Searching among crystals of two elements for a wanted effective electron mass

The question here was which of the 9 crystals of two elements reaches an effective electron mass of 0.374 mₑ to within 0.007 mₑ. I used WC in ABINIT and calculated the candidates one after the other. Earlier calculations give the minimum direct gap for every candidate. I list them below.

```json
[
  {"candidate": "CsF", "structure": "rock salt", "minimum direct gap (eV)": 5.71},
  {"candidate": "SiO2", "structure": "P3_121", "minimum direct gap (eV)": 6.12},
  {"candidate": "TlCl", "structure": "rock salt", "minimum direct gap (eV)": 2.11},
  {"candidate": "LiCl", "structure": "rock salt", "minimum direct gap (eV)": 6.29},
  {"candidate": "SnO2", "structure": "P3_121", "minimum direct gap (eV)": 1.83},
  {"candidate": "GeO2", "structure": "Fd-3m", "minimum direct gap (eV)": 2.83},
  {"candidate": "MgO", "structure": "rock salt", "minimum direct gap (eV)": 4.61},
  {"candidate": "SiO2", "structure": "Fd-3m", "minimum direct gap (eV)": 5.65},
  {"candidate": "NaCl", "structure": "rock salt", "minimum direct gap (eV)": 4.98}
]
```

Since earlier results for crystals of two elements show that a larger minimum direct gap mostly means a larger effective electron mass, I used the minimum direct gap to decide where to look next. My first calculation was for NaCl, with a result of 0.394 mₑ. The value was too high. I therefore picked GeO2, with a smaller minimum direct gap of 2.83 eV, and got 0.329 mₑ. Using the last two results for a linear estimate, I expected the target at a minimum direct gap of about 4.32 eV. Among the remaining crystals, MgO with 4.61 eV was the nearest, and its result was 0.344 mₑ. In the end, the search gave no crystal in the range I needed. My results and the search rule placed the wanted minimum direct gap between 4.61 eV and 4.98 eV, and none of the candidates still open to me has a value there. The nearest result I obtained belongs to NaCl, with 0.394 mₑ.